For Si4GeC3 (P3m1), the question is which pressure brings the mean nearest-neighbour distance to 1.9425 Å, within 0.0010 Å. Runs with rev-vdW-DF2 in VASP 6.6.1 settle it. Calculations are available only at the following settings: 0, 1.5, 3 and 4.5 GPa.

A first calculation at 3 GPa yields 1.9448 Å.
The value so far is too high. Since pressure usually brings the atoms closer together, the next setting lies on the side that corrects this, and it is 4.5 GPa. It gives 1.9399 Å.
No available setting reaches 1.9425 Å within the tolerance. The target lies between the results for the neighbouring settings 3 GPa and 4.5 GPa, but neither result is close enough. The closer of the two is 3 GPa, with 1.9448 Å. A straight line between the two results reaches the target at about 3.7 GPa.